**Finding the biaxial strain in the (0001) plane that gives AlGa2P3 (P3m1) the wanted volume per atom**

Question: which biaxial strain in the (0001) plane brings the volume per atom of AlGa2P3 (P3m1) to 20.6 Å³, within 0.1 Å³? We use PBEsol calculations in the unnamed code to find out. Pick the setting from this list: -1.2, 0, +1.2 and +2.4 %. Other values cannot be run.

First we calculate at 0 %. This gives 20.2 Å³. The value so far is too low. Since stretching a crystal usually gives it more volume, we move to +1.2 %. It gives 20.6 Å³. That meets the target of 20.6 Å³. No more runs are needed.